The question is which biaxial strain in the (111) plane gives ZnTe (zinc blende) a density of 5.640 g/cm³, within 0.009 g/cm³. Runs at several settings with MS2 in GPAW 26.7.0 answer it. For reference, the available settings are 0, +0.75, +1.5 and +2.25 %, and no others.

A first run is made at +2.25 %. The result is 5.576 g/cm³. It is known that stretching a crystal usually lowers its density. With the current value too low, the next setting to try is +0.75 %, which yields 5.694 g/cm³. The last two points define a straight line that meets the target at about +1.44 %. At +1.5 %, the closest available setting, the value is 5.635 g/cm³. This falls within the tolerance, so the search is complete.